Calculations with PBEsol in VASP are used to answer one question: at which strain along [0001] under uniaxial stress does Mg2ZnO3 (P-3m1) reach a volume per atom of 9.41 Å³, within 0.01 Å³? The available settings are limited to -3, -2, -1 and 0 %. Other settings cannot be computed.

A first calculation at -3 % gives 9.31 Å³.
Here the result is too low. Since stretching a crystal usually gives it more volume, we can tell where to look rather than guess. The next run uses -2 %, and it yields 9.37 Å³.
Drawing a straight line through the last two results, we expect the target near -1.3 %. We run at -1 %, the closest setting available, and obtain 9.42 Å³.
The result lies within the tolerance, so no further runs are needed.